For SiGe2Pb (P-4m2), the goal is a volume per atom of 25.68 Å³ within 0.02 Å³, and the strain along [100] under uniaxial stress that gives it is sought through PBEsol calculations in Quantum ESPRESSO 7.5. The available settings were limited to -1.2, 0, +1.2 and +2.4 %.

The search begins at 0 %, with a result of 25.81 Å³.

It is known that stretching a crystal usually gives it more volume. With the current value too high, this points to -1.2 %, and the result there is 25.69 Å³. Here the target of 25.68 Å³ is met within the tolerance, after two runs in total.